Matching a set value of minimum optical phonon frequency in a screen of crystals of space group I-4

The question addressed was which of 13 crystals of space group I-4 attains a minimum optical phonon frequency of 106.6 cm⁻¹, within 3.0 cm⁻¹. The minimum optical phonon frequency was calculated successively for single candidates, using PBEsol with SIESTA 5.4.2. For each candidate, the mean nearest-neighbour distance was determined in earlier calculations. These values are listed in the following table.

```
candidate   mean nearest-neighbour distance (Å)
ZnCdCl4                                    2.33
Ga2CdSe4                                   2.47
TiSnS4                                     2.30
Ga2HgSe4                                   2.47
BiPS4                                      2.21
InPS4                                      2.14
CdHg4Te4Se                                 2.72
AlPS4                                      2.11
MgHg4Te4Se                                 2.72
AlPSe4                                     2.28
ZnAg2SnS4                                  2.40
NiCu2PbS4                                  2.26
BPO4                                       1.49
```

For crystals of space group I-4, it was found earlier that the minimum optical phonon frequency is mostly lower where the mean nearest-neighbour distance is larger. This trend is used in selecting candidates. The first candidate was BiPS4, for which a minimum optical phonon frequency of 42.5 cm⁻¹ was obtained. Since the last result was too low, a candidate with a smaller mean nearest-neighbour distance was taken. For AlPS4 (2.11 Å), 105.9 cm⁻¹ was obtained. This crystal meets the tolerance and is recorded as the result of the search, which required two runs.